### Screening of crystals of three elements by formation energy

From a set of 11 crystals of three elements, a crystal with a formation energy of −0.63 eV/atom, allowing a deviation of 0.10 eV/atom, is to be found. Each candidate is calculated individually in VASP 6.6.1 at the r2SCAN level. Earlier calculations provide the mean nearest-neighbour distance for each candidate. These values are collected below.

| candidate | structure | mean nearest-neighbour distance (Å) |
|---|---|---|
| ScAl2N3 | I-4m2 | 1.94 |
| TiTaO4 | Pmmm | 1.99 |
| Mo3PC2 | R32 | 2.25 |
| ScNbO4 | Cmc2_1 | 1.94 |
| Si5GeP8 | Cc | 2.24 |
| Cd4HgSe5 | P6_3mc | 2.66 |
| SrGe2O5 | P-1 | 1.87 |
| Ge3SeS2 | P-3m1 | 2.72 |
| Hf5S2N5 | C2/m | 2.22 |
| Y4Sb2Te3 | P-43m | 3.02 |
| TiWSi2 | Pmn2_1 | 2.51 |

In earlier results for crystals of three elements, the formation energy is mostly higher when the mean nearest-neighbour distance is larger. The selection of candidates is based on this.

1. The first candidate is TiTaO4, for which a formation energy of −3.11 eV/atom is obtained.
2. The last result falls short of the target. A candidate with a larger mean nearest-neighbour distance is therefore calculated: Ge3SeS2 (2.72 Å), which yields −0.14 eV/atom.
3. From the last two results, a linear estimate points to a mean nearest-neighbour distance of roughly 2.60 Å. Among those left, Cd4HgSe5 is closest with 2.66 Å. It returns −0.65 eV/atom.

This crystal is therefore accepted as the one looked for, and the search is concluded.